We search 10 films that contain yttrium for one with a band gap of 2.66 eV, within 0.10 eV, computing candidates one by one with PBEsol in GPAW 26.7.0. Known values of the mean nearest-neighbour distance, taken from earlier calculations, are given for all candidates in the table.

| candidate | crystal structure | film | mean nearest-neighbour distance (Å) |
|---|---|---|---|
| Y2SeC(11-20) | R-3m | 3.7 Å | 2.36 |
| Y2HfO5(001) | Cmcm | 5.4 Å | 2.07 |
| YNbO4(100) | P2_1 | 5.1 Å | 1.96 |
| YRh(110) | CsCl type | 9.6 Å | 2.84 |
| YAlSi(110) | Cmcm | 14.8 Å | 2.71 |
| YNbSN2(11-20) | P-6m2 | 3.6 Å | 2.09 |
| YCuAs2(100) | P4/nmm | 5.8 Å | 2.59 |
| LiYSi(10-10) | P-62m | 12.0 Å | 2.73 |
| YB2C2(101) | P4/mbm | 7.3 Å | 1.69 |
| YCuTe2(11-20) | P3m1 | 4.3 Å | 2.62 |

For films that contain yttrium, earlier results mostly pair a larger mean nearest-neighbour distance with a smaller band gap. Candidates are picked with this in mind.

We start with YCuAs2(100), which gives 0.00 eV. The value lies below the target. Next is YNbO4(100), whose mean nearest-neighbour distance of 1.96 Å is smaller, and it gives 2.77 eV. A straight line through the last two results puts the target at a mean nearest-neighbour distance of about 1.99 Å. Of the candidates left, Y2HfO5(001) comes nearest with 2.07 Å, and it gives 2.61 eV. With this result, the crystal that was looked for is found after three runs.